# Matching a target mean nearest-neighbour distance in GeSn4Te5 (I4) through the thickness of a film with (100) faces

Here the goal is a mean nearest-neighbour distance of 2.88 Å for GeSn4Te5 (I4), within 0.01 Å, and the setting to vary is thickness of a film with (100) faces. All runs use r2SCAN in the unnamed plane-wave code. The available runs are at 4.9, 9.8, 14.7 and 19.7 Å, and computing at any other setting was not possible.

A first run at 14.7 Å yields 2.90 Å. To see which way to go from a value that is too high, a second run at 9.8 Å is needed. It gives 2.88 Å. That matches 2.88 Å within tolerance, so the search is done.